This report tracks a search: we vary the biaxial strain in the (11-20) plane for ZnCdSeS (P3m1) until its band gap reaches 0.943 eV within 0.020 eV, calculating with r2SCAN in GPAW. We restrict the search to -1.5, 0, +1.5 and +3 %, since the setup allows runs at these settings only.

Our first run uses +1.5 % and returns 1.136 eV.
This is too high, and one run does not show which way to go, so we make a second run at −1.5 %. It gives 1.345 eV.
Drawing a straight line through the last two results, we expect the target at about +4.3 %. The closest setting we can use is +3 %, which gives 0.941 eV.
We meet the target of 0.943 eV at +3 %, with 0.941 eV. This takes three runs altogether.

For reference, the table below gives each run described so far, in the order of execution.

\begin{tabular}{lr}
\hline
strain (\%) & band gap (eV) \\
\hline
1.5 & 1.136 \\
-1.5 & 1.345 \\
3 & 0.941 \\
\hline
\end{tabular}